# Ba2Si (antifluorite): in-plane stress against biaxial strain in the (001) plane

Search over biaxial strain in the (001) plane for Ba2Si (antifluorite). Goal: in-plane stress = -0.6 GPa within 0.1 GPa. Runs: PBEsol, VASP. Runs are available only at -1.5, -0.75, +0.75 and +1.5 %.

Run 1, at +0.75 %: 0.4 GPa. -1.5 % was chosen next because more stretching needs more tensile stress and the value so far is too high. It gives -0.9 GPa.

From a linear fit to the last two runs, target near -0.98 %. Closest setting -0.75 % gives -0.4 GPa. Result: no setting qualifies. Closest is -0.75 % with -0.4 GPa. The target of -0.6 GPa lies between the values for -1.5 % and -0.75 %, two neighbouring settings, and interpolating linearly between them places it at about -1.05 %.